We want the biaxial strain in the (11-20) plane at which AlN (wurtzite) has a band gap of 5.02 eV. A tolerance of 0.01 eV is allowed. The runs use r2SCAN in the unnamed code. The available settings are -2.25, -1.5, -0.75 and 0 %. No other values can be run.

Starting at 0 % gives 4.88 eV. As the first run was made at an end of the range and fell short, there is just one direction left to explore. Trying -0.75 % gives 4.94 eV.

Draw a straight line through the last two points. It hits the target near -1.75 %. The next run is at -1.5 % and gives 4.99 eV. The linear estimate from the last two runs is about -1.95 %. We take -2.25 %, the closest available setting. The result is 5.02 eV. Close enough. The search stops after four runs.